## Searching germanium-doped crystals that contain oxygen for a chosen gap between filled and empty levels

We look for a crystal with a gap between filled and empty levels of 4.419 eV within 0.100 eV among 17 germanium-doped crystals that contain oxygen. Each candidate gets its own PBE calculation in VASP. For each candidate, the table gives the distance to the site's neighbours known from earlier calculations.

| candidate | crystal structure | defect | mean distance to neighbours (Å) |
|---|---|---|---|
| Al3GaO6 | R-3 | Ge-doped, cell of 40 atoms | 2.090 |
| CaSiSnO5 | C2/c | Ge-doped, cell of 32 atoms | 1.945 |
| CaMn2O4 | Fddd | Ge-doped, cell of 28 atoms | 1.923 |
| Si3SnO8 | C2/m | Ge-doped, cell of 36 atoms | 1.904 |
| NaMgBO3 | C2/c | Ge-doped, cell of 36 atoms | 1.770 |
| Li2NbMn3O8 | C2/m | Ge-doped, cell of 28 atoms | 1.968 |
| Al2SiO5 | Pnma | Ge-doped, cell of 32 atoms | 1.755 |
| ScAl2BiO6 | R3 | Ge-doped, cell of 40 atoms | 2.179 |
| GaInO3 | P6_3/mmc | Ge-doped, cell of 30 atoms | 1.900 |
| AlAgO2 | R-3m | Ge-doped, cell of 28 atoms | 1.941 |
| Al2O3 | R3m | Ge-doped, cell of 35 atoms | 1.952 |
| TaInO4 | Cmmm | Ge-doped, +2% biaxial strain in the (100) plane, cell of 24 atoms | 2.127 |
| La2AlGaO6 | R-3 | Ge-doped, cell of 40 atoms | 2.075 |
| LuNbSi2O8 | I-4m2 | Ge-doped, cell of 48 atoms | 1.760 |
| AlGaIn2O6 | R3 | Ge-doped, cell of 40 atoms | 1.978 |
| LaAlO3 | I4/mcm | Ge-doped, cell of 40 atoms | 1.912 |
| SnSiO4 | C222_1 | Ge-doped, cell of 24 atoms | 1.758 |

Among germanium-doped crystals that contain oxygen, a larger distance to the site's neighbours mostly goes with a smaller gap between filled and empty levels, according to earlier results. This guides our choice of candidates.

A first calculation for Ge-doped LuNbSi2O8 yields 2.764 eV. Too low, so we turn to a smaller distance to the site's neighbours and pick Ge-doped Al2SiO5 (1.755 Å). The result is 4.446 eV. The result satisfies the target 4.419 eV, so the search ends here. It takes two runs.